This part of the work searches over biaxial strain in the (001) plane for GaAlN2 (P4/mmm) until its density matches 5.840 g/cm³ to within 0.020 g/cm³, using PBEsol calculations in Quantum ESPRESSO. Runs are only possible at -2.4, -1.2, 0, +1.2 and +2.4 %.

The first run, at +1.2 %, gives 5.759 g/cm³. Our current value is too low, and stretching a crystal usually lowers its density. That tells us which side to search, so the next setting was −1.2 %, giving 5.920 g/cm³. Following a straight line through the last two runs, the target should be near 0.0 %. At 0 %, the nearest setting available, we get 5.840 g/cm³. The target is reached at 0 %, with a result of 5.840 g/cm³. In all, the search needed three runs.